Candidates among crystals of space group P4/nmm for a specified maximum zone-centre phonon frequency without LO shift

I search 9 crystals of space group P4/nmm for a maximum zone-centre phonon frequency without LO shift of 536.5 cm⁻¹ ± 6.0 cm⁻¹, calculating one candidate after another with PBEsol in VASP. For each candidate, the mean nearest-neighbour distance is already known from earlier calculations:

| candidate | mean nearest-neighbour distance (Å) |
|---|---|
| PbSnS2 | 2.864 |
| WS3 | 2.211 |
| V2Pd | 2.553 |
| BaCdSbF | 2.784 |
| InAuBi | 2.900 |
| HfTiGe | 2.631 |
| NaHgAs | 2.876 |
| NaSrP | 2.795 |
| KMgBi | 3.204 |

Earlier results for crystals of space group P4/nmm show that those with a larger mean nearest-neighbour distance mostly have a lower maximum zone-centre phonon frequency without LO shift. I use this to guide the choice.

The search begins with KMgBi, with a maximum zone-centre phonon frequency without LO shift of 249.0 cm⁻¹.

Below the target, so the next candidate should have a smaller mean nearest-neighbour distance. V2Pd, at 2.553 Å, gives 329.9 cm⁻¹.

The result is below the target. Next is WS3, whose mean nearest-neighbour distance is smaller at 2.211 Å. It gives 536.6 cm⁻¹.

This is the crystal I was looking for, so the search ends here.